**The biaxial strain in the (001) plane at which Li2TaNbO6 (C2) attains a chosen volume per atom**

We ask at which biaxial strain in the (001) plane the volume per atom of Li2TaNbO6 (C2) reaches 12.27 Å³, within 0.05 Å³, and answer this with PBE calculations in VASP. Runs are available at -1.5, -0.75, 0, +0.75 and +1.5 % and at no other settings.

Our first calculation was done at 0 %. It yields 12.54 Å³.

The value so far is too high. Since stretching a crystal usually gives it more volume, the next run moved to −1.5 %, which gave 12.08 Å³.

Following a straight line through the two most recent runs, we expect the target around −0.88 %. At −0.75 %, the nearest available setting, we obtain 12.30 Å³.

This is within the tolerance of the target value, so the search ends here after three runs.

The table below lists all of the runs described above, in the order in which they were carried out.

| strain (%) | volume per atom (Å³) |
|---|---|
| 0 | 12.54 |
| −1.5 | 12.08 |
| −0.75 | 12.30 |